At which biaxial strain in the (001) plane does the strain normal to the plane of AlBN2 (Pca2_1) reach 2.55 %, within 0.30 %? Calculations with PBEsol in VASP 6.6.1 answer this. Each candidate setting must come from this list: -3, -1.5, +1.5 and +3 %.

Starting at +1.5 %, we get -1.31 %. The current value is too low. It is known that a crystal that is stretched in a plane usually gets thinner across it, so the search shifts to -3 % and finds 2.41 %. That is within the tolerance, so the search stops here.